Which pressure brings the mean nearest-neighbour distance of TiTaGaO6 (P4_2nm) to 1.9597 Å, give or take 0.0009 Å? Runs with PBEsol in SIESTA 5.4.2 settle it. The available runs cover 0, 2.5, 5 and 7.5 GPa and nothing in between.

A first run at 7.5 GPa returns 1.9473 Å.

So far the result is too low, and pressure usually brings the atoms closer together. That points the search toward 5 GPa, where the value becomes 1.9533 Å.

The last two results, joined by a straight line, suggest about 2.3 GPa. At 2.5 GPa, the nearest setting on offer, the value is 1.9592 Å.

This result falls inside the tolerance, and the search stops here.

For reference, the runs appear below in the sequence in which they were made.

| pressure (GPa) | mean nearest-neighbour distance (Å) |
|---|---|
| 7.5 | 1.9473 |
| 5 | 1.9533 |
| 2.5 | 1.9592 |